# Matching a target density within crystals with the fluorite structure that contain silicon

Which of 8 crystals with the fluorite structure that contain silicon has a density of 5.8 g/cm³ within 0.1 g/cm³? The density is calculated with r2SCAN in VASP, one candidate at a time.

The known mean atomic mass of the candidates is as follows:

```
candidate	mean atomic mass (u)
SiO2	20
TiSi2	35
NiSi2	38
SiPb2	147
ZrSi2	49
PdSi2	54
CrSi2	36
HfSi2	78
```

Previous results for crystals with the fluorite structure that contain silicon link a higher mean atomic mass mostly to a higher density, and the choice is based on this. First, SiPb2 is calculated, giving 8.3 g/cm³. Being too high, the result calls for a lower mean atomic mass. HfSi2, with 78 u, gives 6.4 g/cm³. A straight line through the last two results puts the target at a mean atomic mass of about 56 u. Of those left, PdSi2 (54 u) comes nearest and gives 5.6 g/cm³. After three runs, the search (target: 5.8 g/cm³) ended without a match. The results and the guiding rule point to a mean atomic mass between 54 u and 78 u, yet no remaining candidate lies in that interval. The closest result was 5.6 g/cm³, for PdSi2.